Tuning the mean nearest-neighbour distance of Mg2SeS (R-3m) by biaxial strain in the (11-20) plane

The question is at which biaxial strain in the (11-20) plane the mean nearest-neighbour distance of Mg2SeS (R-3m) reaches 2.630 Å, within 0.003 Å. We answer it with PBEsol+D3(BJ) calculations in SIESTA. For this question, the choice is limited to -2.4, -1.2, 0, +1.2 and +2.4 %, since those are the only settings at which runs are possible.

At 0 %, the result is 2.623 Å. At this point the result is too low. It is known that stretching a crystal usually moves its atoms apart. Following that, the next run uses +1.2 %, and the value there is 2.630 Å. That meets the target within the tolerance, which ends the search after two runs.